### Screening of crystals that contain aluminium for Debye temperature

The search seeks, among 15 crystals that contain aluminium, one with a Debye temperature of 310.3 K to within 20.0 K, calculating each candidate in turn with PBEsol in the unnamed plane-wave code.

The mean atomic mass of each candidate is already known:

| candidate | mean atomic mass (u) |
|---|---|
| Al3Ru3W2 (P-6m2) | 93.98 |
| Al5GaAs3P3 (Cm) | 43.53 |
| Zr2AlSb3 (P-4m2) | 95.79 |
| Ti3TaAl2N2 (P3m1) | 50.82 |
| Al3CoCu (P3m1) | 40.69 |
| Al10WMo (P312) | 45.80 |
| AlGaIr2 (P4/mmm) | 120.29 |
| Ti3AlRu2 (P4/mmm) | 62.12 |
| TaAlCoRu (P4mm) | 91.98 |
| NbAlC (R3m) | 43.97 |
| Al3NiPtRu (P4mm) | 72.63 |
| Ta2Al3Co (R-3m) | 83.63 |
| Li3AlGa2O6 (C2/m) | 23.60 |
| AlGa2SbAs2 (P3m1) | 73.01 |
| AlIn5Sb3As3 (P3m1) | 99.26 |

The choice is guided by earlier results for crystals that contain aluminium, in which the Debye temperature is mostly lower where the mean atomic mass is higher.

For NbAlC, the first candidate, the Debye temperature comes out as 683.7 K. Too high, so the search turns to a higher mean atomic mass, choosing AlGaIr2 (120.29 u), which gives 300.9 K. This meets the target of 310.3 K within the tolerance, so the crystal is the one looked for.